Using r2SCAN in the unnamed plane-wave code, the share of Ga replaced by Al is varied until the volume per atom of GaAs (zinc blende) lies within 0.007 Å³ of 22.882 Å³. Runs are possible at 0, 25, 50, 75 and 100 % only, so the answer has to be one of these settings.

A first run is made at 75 % and gives 22.858 Å³.
Since the value is below the target and a single run gives no direction, a second run follows at 100 %, giving 22.882 Å³.
This is within the tolerance, and the search ends after two runs.